At which thickness of a film with (010) faces does the surface energy of HfTiN (Cmmm) reach 2.850 J/m², within 0.002 J/m²? Calculations with PBEsol in the unnamed code answer this. The search is limited to the settings 3.7, 7.5, 11.2 and 15 Å, since runs are possible there and nowhere else.

The first setting is 7.5 Å, and it gives 2.821 J/m². The value is too low. With only one run the direction is unknown, so the next run is at 15 Å. It gives 2.851 J/m². This result is close enough to the target, so no further run is needed.